Our question: at what strain along [010] under uniaxial stress does the volume per atom of W3MoSe4S4 (Pm) reach 18.392 Å³, within 0.020 Å³? We answer it with PBE+D3(BJ) calculations in GPAW 26.7.0. The available settings are -1.5, -0.75, 0, +0.75 and +1.5 %. No values in between can be computed here.

Run one, at -0.75 %, gives 18.492 Å³.

We are too high at the moment. Recall that stretching a crystal usually gives it more volume. This points us to -1.5 %, which gives 18.398 Å³. This is close enough to the target of 18.392 Å³. We stop here.